### Searching crystals that contain silicon for a target Sommerfeld coefficient

Which of 12 crystals that contain silicon has a Sommerfeld coefficient of 13.708 mJ/(K²·mol of atoms), within 0.070 mJ/(K²·mol of atoms)? The Sommerfeld coefficient is calculated with PBEsol+DMFT in w2dynamics, one candidate at a time. The crystal structures had been relaxed with r2SCAN before these calculations. The DMFT results are for the paramagnetic state at 600 K. From earlier calculations, the candidates have the following quasiparticle mass enhancements:

| candidate | structure | mass enhancement |
|---|---|---|
| TiNbSi2Ge2 | F222 | 1.08 |
| ZrMoSi | Fmmm | 1.09 |
| ZrTa2MoSi2 | Fmm2 | 1.05 |
| ZnCo2Si | P4/mmm | 1.43 |
| HfMoSi | Ima2 | 1.09 |
| Ti2WMoSi4 | Pmm2 | 1.11 |
| Mn5Si2 | R-3m | 3.21 |
| Zr3MoSi2 | Fmm2 | 1.04 |
| ZrTiSi3Ge | C2 | 1.06 |
| Ti2VWSi4 | Pmm2 | 1.19 |
| TiSi2 | I4/mmm | 1.12 |
| VCo2Si2 | I4/mmm | 1.62 |

For crystals that contain silicon, earlier results link quasiparticle mass enhancement and Sommerfeld coefficient: where the quasiparticle mass enhancement is larger, the Sommerfeld coefficient is mostly larger. This trend guides the choice.

Starting with ZnCo2Si, the Sommerfeld coefficient comes out as 1.925 mJ/(K²·mol of atoms). Too low, so we move to a larger quasiparticle mass enhancement. For Mn5Si2, with 3.21, the result is 13.740 mJ/(K²·mol of atoms). This crystal is the one sought, and the search ends.